Calculations with PBEsol in VASP 6.6.1 are used to find the pressure at which Cd5Se2S3 (R3m) has a density of 5.490 g/cm³, within 0.030 g/cm³. Runs are available only at the following settings: 0, 2, 4 and 8 GPa.

A first calculation at 0 GPa gives 5.186 g/cm³. 2 GPa is chosen next because the value is too low and pressure raises the density. The calculation returns 5.356 g/cm³.

The last two runs define a straight line that meets the target at about 3.6 GPa. The nearest possible setting, 4 GPa, yields 5.509 g/cm³. With this result inside the tolerance, the workflow finishes after three runs.

Each run mentioned so far is listed below, ordered by the time it was made.

```
pressure (GPa),density (g/cm³)
0,5.186
2,5.356
4,5.509
```